## Finding the share of Se replaced by Te that gives CdSe (zinc blende) the right mean nearest-neighbour distance

To settle which share of Se replaced by Te yields a mean nearest-neighbour distance of 2.806 Å for CdSe (zinc blende), within 0.010 Å, a series of bond-order calculations was run in LAMMPS. Because runs can only be performed at 0, 25, 50, 75 and 100 %, the question comes down to choosing among these settings.

Starting at 0 %, the calculation returns 2.617 Å.

The search began at the edge of the range, where the result turned out too low. That narrowed the options to settings on one side only, and the following run, with 25 %, gives 2.647 Å.

Heading the right way but not yet far enough, the search pushes on to 50 %, where the result is 2.675 Å.

The last step went the right way but not far enough, so the next run goes further, to 75 %. It gives 2.707 Å.

That moved in the right direction without quite getting there, and a run further on at 100 % gives 2.808 Å.

That falls inside the tolerance, which brings the search to a close.

Judging by interpolation between the runs, exactly 2.806 Å lies at around 99.5 %.